The task is to find which of 10 crystals that contain tellurium has a density of 5.02 g/cm³, within 0.10 g/cm³. The density is calculated for one candidate at a time, with PBE in VASP 6.6.1.

Each candidate appears below with its known mean atomic mass.

| candidate | structure | mean atomic mass (u) |
|---|---|---|
| Mg3CdNi2Te6 | Pm | 89 |
| Cd3SnTe4 | P4/mmm | 121 |
| Zr2MoSnTe8 | P2/m | 118 |
| Zn3TeSeS | P3m1 | 72 |
| SnAs2Te2S2 | I-4m2 | 84 |
| Mn2FeTe3 | R32 | 91 |
| ZnCu2GeTe4 | I-42m | 97 |
| Ta4InTe4Se4 | F-43m | 128 |
| MgZn2CdTe4 | Cm | 97 |
| Y4As2Te3 | P-43m | 99 |

Within crystals that contain tellurium, the density is mostly higher where the mean atomic mass is higher. This rule from earlier results directs the search.

Ta4InTe4Se4 is calculated first. It gives 7.92 g/cm³. Too high a value calls for a lower mean atomic mass. The next candidate is SnAs2Te2S2, at 84 u. The result is 5.40 g/cm³. A linear estimate from the last two results gives a mean atomic mass of about 77 u. The closest remaining candidate is Zn3TeSeS, with 72 u. Its result is 4.95 g/cm³. This is within the tolerance. This crystal is the one sought.